**Searching among crystals that contain aluminium for a given formation energy**

Which of 16 crystals that contain aluminium has a formation energy of 0.2001 eV/atom, within 0.0500 eV/atom? We calculate the formation energy for one candidate at a time, using PET-MAD-S 1.6 in UPET.

Before we begin, it helps to see what is known. Earlier calculations give the following mean nearest-neighbour distances for the candidates.

```
candidate          mean nearest-neighbour distance (Å)
AlCdIr4B4 (C2/m)                                2.2510
YSc4Al2InN8 (Cm)                                2.0113
Al8Cu2PtRu (C222)                               2.5413
Al4RuOs (Pmc2_1)                                2.5790
AlIn4As5 (R3m)                                  2.5807
Al7Pb (R-3m)                                    2.8206
AlGaTlP3 (Imm2)                                 2.4146
Al7AsP6 (R3m)                                   2.3752
Y2Sc3Al2InN8 (Pm)                               2.2248
MgAlInTe2S2 (C2)                                2.4347
TiAl2Rh (P3m1)                                  2.6183
Al3B5As4N4 (Cm)                                 1.7724
AlGa5Sb6 (Cm)                                   2.6591
Y4AlGa3N8 (P-4)                                 2.0363
AlInSbAs (Pm)                                   2.5768
ScAl2GaN4 (P2/m)                                2.0608
```

We can make use of earlier results for crystals that contain aluminium. In those, the mean nearest-neighbour distance and the formation energy mostly rise together, so a larger mean nearest-neighbour distance points to a higher formation energy.

The search opens with AlGa5Sb6, whose formation energy turns out to be -0.2381 eV/atom. That is too low, so next we pick a crystal with a larger mean nearest-neighbour distance: Al7Pb, at 2.8206 Å. It gives 0.1661 eV/atom. We are now within the tolerance, so this is the crystal the search was meant to find.